**Searching crystals of four elements for a given elastic constant C11**

The task is to find, among 16 crystals of four elements, one whose elastic constant C11 is 125.0 GPa to within 10.0 GPa. Each candidate is calculated separately with PBEsol in VASP.

From earlier calculations we know the formation energy of each candidate. These values are collected below.

| candidate | structure | formation energy (eV/atom) |
|---|---|---|
| Mg2ZnCdO4 | P3m1 | -1.955 |
| TiAlRhRu | P4mm | -0.904 |
| CsAlC2O6 | R-3 | -2.025 |
| ZnGa2SiAs4 | I-42m | -0.241 |
| MgSiSbN | P3m1 | -0.368 |
| CuAg2PS4 | I-4 | -0.235 |
| Al2GaIn3Sb6 | P-4m2 | -0.076 |
| Ba2TiMnO6 | Fm-3m | -2.801 |
| Hf2NbCN2 | I4mm | -1.463 |
| Ga2CuAsS2 | I-4m2 | -0.477 |
| Ba2CuIO2 | R-3m | -2.051 |
| Y2AlInN4 | P-4m2 | -1.050 |
| Ca2NiWO6 | Fm-3m | -2.313 |
| AlGaIn3As5 | R3m | -0.241 |
| Sr2NiCuAs2 | P-6m2 | -0.800 |
| Ba2HfPbO6 | P4/mmm | -2.635 |

The choice is guided by earlier results for crystals of four elements, in which a higher formation energy mostly comes with a lower elastic constant C11.

We begin with Ba2HfPbO6. Its elastic constant C11 comes out as 285.7 GPa. Since the value is too high, we choose Hf2NbCN2, whose formation energy is higher, at -1.463 eV/atom. Its result is 515.8 GPa. This runs against the rule of thumb: Hf2NbCN2 takes us further from the target. Other factors besides the formation energy play a part, so the search goes on. To bring the value down, we pick a crystal whose formation energy is higher: Al2GaIn3Sb6, at -0.076 eV/atom. The result is 85.8 GPa. A linear estimate based on the last two results points to a formation energy of about -0.202 eV/atom. We take CuAg2PS4, whose formation energy of -0.235 eV/atom is closest among those left, and get 97.2 GPa. To bring the value up, we pick a crystal whose formation energy is lower: Ga2CuAsS2, at -0.477 eV/atom. The result is 142.0 GPa. The linear estimate from the last two results is a formation energy of about -0.385 eV/atom. Of the crystals left, MgSiSbN, at -0.368 eV/atom, is nearest, and it gives 131.1 GPa. Since this result lies within the tolerance, this crystal is the one sought.